To find the share of W replaced by Mo at which W2SeS3 (single layer) attains an electron affinity of 3.700 eV, within 0.020 eV, we performed a series of PBE calculations with VASP 6.6.1. The geometries underlying these results were relaxed with LDA in a preceding step. Since runs are possible only at 0, 25, 50, 75 and 100 %, the answer is restricted to these values.

At 0 %, the initial run gives 3.521 eV. With the first run at the edge of the range giving too low a value, the search could continue in one direction only, and the run at 25 % then gave 3.697 eV. This value lies within the tolerance, so the search was complete after two runs.